We ask at which biaxial strain in the (001) plane the volume per atom of GaInAs2 (P-4m2) reaches 25.52 Å³, within 0.04 Å³, and answer this with PBEsol calculations in VASP. Runs are available at -1.5, -0.75, 0, +0.75 and +1.5 % and at no other settings.

Our first calculation was done at 0 %. It yields 25.40 Å³. The value so far is too low. Since stretching a crystal usually gives it more volume, the next run moved to +1.5 %, which gave 25.76 Å³.

From a straight line through the last pair of results, the target should be reached near +0.50 %. The nearest setting available to us is +0.75 %, and it yields 25.59 Å³. We could not find a setting within the tolerance of the target. The neighbouring settings 0 % and +0.75 % give results on either side of 25.52 Å³, and +0.75 % is the closer one at 25.59 Å³. A linear estimate between them reaches the target near +0.47 %.

For reference, every run discussed so far is collected below in the order it was made.

```json
[
  {"strain (%)": 0, "volume per atom (Å³)": 25.40},
  {"strain (%)": 1.5, "volume per atom (Å³)": 25.76},
  {"strain (%)": 0.75, "volume per atom (Å³)": 25.59}
]
```